The question for this part of the work was at what share of P replaced by Sb the mean nearest-neighbour distance of GaAlP2 (Cm) comes to 2.611 Å, within 0.020 Å. We answered it with PET-OMAD-S calculations in UPET. The set of settings we were able to run comprises 0, 33.3, 50, 83.3 and 100 % and nothing else.

We began at 33.3 % and obtained 2.401 Å. That was lower than wanted, but one run could not show which way to go, so we probed at 0 % as well and found 2.359 Å. The value moved away from the target, so we went back past the earlier setting to 50 % and obtained 2.433 Å.

That step was in the right direction but fell short, and going on to 100 % gave 2.650 Å. A linear estimate from the latest two points places the target at roughly 91 %, and the run at the nearest setting, 83.3 %, returned 2.555 Å. The search ended without a setting that meets the tolerance. The target of 2.611 Å lies between the results for the neighbouring settings 83.3 % and 100 %, but neither comes close enough, and the nearer of the two is 100 % with 2.650 Å. A straight line between the two results reaches the target at about 93 %.

The runs discussed in this report are summarised below, arranged in the order in which they were performed.

| share replaced (%) | mean nearest-neighbour distance (Å) |
|---|---|
| 33.3 | 2.401 |
| 0 | 2.359 |
| 50 | 2.433 |
| 100 | 2.650 |
| 83.3 | 2.555 |